# Adjusting the biaxial strain in the (0001) plane to obtain a given band gap in Na2TaNbO6 (R3)

At which biaxial strain in the (0001) plane does the band gap of Na2TaNbO6 (R3) come to 4.724 eV, within 0.020 eV? I answered this with calculations using HSE06@PBE in GPAW. Prior to these calculations, the crystal structures were relaxed with PBE. Only -3, -1.5, 0, +1.5 and +3 % can be used as settings.

Starting at +1.5 %, I obtain 4.522 eV. Because the result is too low and a single point gives no direction, the next run was at +3 %. It yields 4.439 eV. A straight line through the last two runs reaches the target at about −2.2 %. The nearest available setting is −1.5 %, which gives 4.712 eV. The value is within the tolerance, so the search was complete after three runs.